Goal: find the share of Ti replaced by Cr at which TiN (rock salt) has a net spin moment per atom of 0.6 μB (±0.1 μB). All runs used BEEF-vdW in VASP 6.6.1. Runs are only available at 25, 50, 75 and 100 %.

I started at 75 % and got 1.0 μB. Too high. With one point the direction is unclear, so a second run at 25 % gives 0.3 μB. A straight line through the last two runs reaches the target at about 46 %. The nearest available setting is 50 %, which gives 0.6 μB. Close enough to 0.6 μB, so that ends the search after three runs.